Calculations with PBE0@PBE in GPAW are used to find the share of Ga replaced by In at which the band gap of AlGa3As2P2 (Pm) equals 1.769 eV to within 0.020 eV. Prior to these calculations, all structures had been relaxed with PBE. Only 0, 33.3, 66.7 and 100 % are available as settings for the runs.

Starting at 0 %, the result is 2.339 eV. Setting 33.3 % was chosen next. The first run, at the end of the available range, had given a value above the target, which leaves only settings on one side. The run with 33.3 % gives 2.011 eV. Fitting a straight line to the last two results puts the target near 58 %. A run at 66.7 %, the nearest available setting, yields 1.814 eV. The value moved toward the target without reaching it. A run further on, at 100 %, yields 1.763 eV. This is within tolerance of the target, and the search ends. An interpolation between the runs places exactly 1.769 eV at about 96.1 %.